### Sc2AlInN4 (Pmmm): finding the biaxial strain in the (001) plane that gives a chosen minimum direct gap

This section determines the biaxial strain in the (001) plane at which Sc2AlInN4 (Pmmm) attains a minimum direct gap of 2.976 eV, with a tolerance of 0.004 eV. All runs use r2SCAN0 in VASP 6.6.1. The calculations start from structures relaxed with another method, PBE. Only the settings -1.5, -0.75, 0, +0.75 and +1.5 % can be computed.

The first run, at 0 %, gives 3.030 eV.

With the value above the target, a probe at +1.5 % follows. It returns 3.057 eV.

The value moved away from the target. We therefore turn to -1.5 %, on the other side, which yields 2.977 eV.

This lies within the tolerance. The search ends here.

The following table gathers the runs just described. Their order is the order of execution.

```
strain (%)	minimum direct gap (eV)
0	3.030
1.5	3.057
-1.5	2.977
```